For SiC (P6_3mc), the biaxial strain in the (0001) plane is to be found at which the volume per atom equals 10.630 Å³ within 0.030 Å³. To this end, a series of calculations is performed in SIESTA with vdW-DF-C09. Runs were possible at 0, +0.75, +1.5 and +2.25 % only, and the discussion below is confined to these settings.

As a starting point, the calculation at 0 % gives 10.576 Å³.

At +0.75 %, the calculation gives 10.720 Å³. This setting was selected because the preceding value was too low and because stretching a crystal usually gives it more volume. No available setting reproduces the target of 10.630 Å³ within the tolerance. The target lies between the results for the neighbouring settings 0 % and +0.75 %, yet neither is sufficiently close. The nearer of the two is 0 %, with 10.576 Å³, and a linear interpolation between the two results reaches the target at approximately +0.28 %.